The aim here is to find the biaxial strain in the (001) plane at which the density of TiSnSe4 (Imma) reaches 5.377 g/cm³, within 0.009 g/cm³. Calculations with PET-MAD-S 1.6 in UPET provide the answer. Because runs can only be performed at -2.25, -1.5, -0.75 and 0 %, the question comes down to choosing among these settings.

To begin with, a run at 0 % gives 5.359 g/cm³. So far the result is too low. Physics offers a guide here: stretching a crystal usually lowers its density. Following that hint, the next run uses −0.75 % and yields 5.404 g/cm³. The search closes without a match. The target of 5.377 g/cm³ lies between the results for −0.75 % and 0 %, two adjacent settings, but both miss by more than the tolerance allows. Of the pair, 0 % comes nearest with 5.359 g/cm³. Interpolating linearly between them puts the target at about −0.30 %.